## Solution: choosing the biaxial strain in the (001) plane that gives Fe2Ni3Pt3 (P4mm) its wanted in-plane stress

For Fe2Ni3Pt3 (P4mm), find the biaxial strain in the (001) plane at which the in-plane stress comes to 1.821 GPa within 0.400 GPa. Each run is a calculation with PBEsol in VASP. Runs can be done only at -1.5, -0.75, +0.75 and +1.5 %.

The first run, at +1.5 %, gives 3.940 GPa. Next step: +0.75 %, chosen because the value is too high and more stretching needs more tensile stress. This run gives 2.089 GPa. Since this lies within the tolerance of the target value, no further runs are needed.